## Tuning the density of Mo3P (I-42m) by varying the biaxial strain in the (001) plane

Using VASP with r2SCAN, we search for the biaxial strain in the (001) plane at which the density of Mo3P (I-42m) equals 9.49 g/cm³ within 0.02 g/cm³. Calculations are possible at -3.6, -2.4, -1.2 and 0 %, but not at any setting in between.

The first calculation is made at 0 % and gives 9.14 g/cm³. At this stage the value is too low. We know that stretching a crystal usually lowers its density, so we move to −2.4 % and obtain 9.37 g/cm³.

A linear estimate from the last two runs puts the target at about −3.7 %. The nearest setting we can use is −3.6 %, giving 9.48 g/cm³. This result is close enough to the target, so no further runs are needed.

All of the runs mentioned in this section are set out in the table below, in order of when they were carried out.

| strain (%) | density (g/cm³) |
|---|---|
| 0 | 9.14 |
| −2.4 | 9.37 |
| −3.6 | 9.48 |